## Finding the biaxial strain in the (110) plane that gives BaSrHf2O6 (Fm-3m) a target volume per atom

The aim was a volume per atom of 14.69 Å³ for BaSrHf2O6 (Fm-3m), to within 0.02 Å³, by adjusting the biaxial strain in the (110) plane. The calculations used MACE-MPA-0 in MACE 0.3.16. Please keep in mind that only -0.8, 0, +0.8 and +1.6 % can be computed. Intermediate settings are not accessible.

At −0.8 %, the calculation gives 14.38 Å³. Because stretching a crystal usually gives it more volume, and the current value is too low, the appropriate next step is 0 %. The run there gives 14.54 Å³.

Drawing a straight line through the two most recent points puts the target near +0.75 %, so the next run is at +0.8 %, the closest setting available, and it yields 14.69 Å³. This lies within the tolerance, so the search ends here.